The question in this part is which of 13 crystals that contain tungsten has a maximum zone-centre phonon frequency without LO shift of 447.79 cm⁻¹, within 10.00 cm⁻¹, where the maximum zone-centre phonon frequency without LO shift is calculated for one candidate at a time with PBE+D3(BJ) in the unnamed code. For each of the candidates, the bulk modulus had already been calculated previously, and the values are listed below.

\begin{tabular}{lrr}
\hline
candidate & structure & bulk modulus (GPa) \\
\hline
NbW2MoS8 & Pmm2 & 62.6 \\
WMoO4 & Cm & 104.7 \\
WMoS2O2 & P-6m2 & 79.3 \\
ReWSeS3 & P3m1 & 51.2 \\
WMoSe2S2 & Pm & 60.7 \\
ReW2MoS8 & Pmm2 & 58.4 \\
ZrWS4 & P-3m1 & 52.6 \\
WMo3S8 & Cm & 62.3 \\
ReWTeS3 & P3m1 & 62.0 \\
WMoTe4 & Cm & 47.8 \\
TaWS4 & Cm & 61.7 \\
W2TeSe3 & P-3m1 & 55.7 \\
WMoSe4 & P-6m2 & 56.5 \\
\hline
\end{tabular}

The choice of candidates was guided by earlier results for crystals that contain tungsten, which show that those with a higher bulk modulus mostly have a higher maximum zone-centre phonon frequency without LO shift as well. I started with WMoTe4, and its maximum zone-centre phonon frequency without LO shift comes out as 277.68 cm⁻¹. The value is below the target, so the search moves to a candidate with a higher bulk modulus. This is NbW2MoS8, whose bulk modulus is 62.6 GPa, and it gives 440.86 cm⁻¹. This is close enough to the target of 447.79 cm⁻¹, so this crystal is the one that was sought, found after two runs.